Which of 14 crystals that contain niobium has a volume per atom of 16.1 Å³, within 0.4 Å³? We calculate the volume per atom one candidate at a time with optB88-vdW in VASP 6.6.1.

We already have the mean atomic mass for all candidates, as listed below.

| candidate | structure | mean atomic mass (u) |
|---|---|---|
| NbV2C | Cmcm | 51.70 |
| NbC | rock salt | 52.46 |
| TiNbN2 | P-6m2 | 42.20 |
| NbCrN2 | P-6m2 | 43.23 |
| TiNbRu2 | Heusler | 85.73 |
| Nb3In | P4/mmm | 98.38 |
| NbW2Si3Ge3 | I4mm | 84.75 |
| ZrNb2C3 | P-3m1 | 52.18 |
| NbVN2 | P-6m2 | 42.97 |
| NbSnS4 | P-6m2 | 56.64 |
| NbIr3 | Cu3Au type | 167.39 |
| Nb2CN | P3m1 | 52.96 |
| Ba2TiNbO6 | P4/mmm | 51.14 |
| Li2NbPO6 | R3 | 23.38 |

We let earlier results for crystals that contain niobium guide the choice. In those, the ones with a higher mean atomic mass mostly have a larger volume per atom.

The first candidate is NbC, with a volume per atom of 11.5 Å³.

The value falls short, so we look for a higher mean atomic mass. TiNbRu2 has 85.73 u and gives 15.3 Å³.

A straight line through the last two results puts the target at a mean atomic mass of about 92.73 u. Of the crystals left, Nb3In comes nearest, at 98.38 u, and gives 19.1 Å³.

This search ends without a hit. The guiding rule, together with the three runs made, suggests a mean atomic mass somewhere from 85.73 u to 98.38 u, yet every candidate left to try sits outside that range. The nearest value came from TiNbRu2, at 15.3 Å³.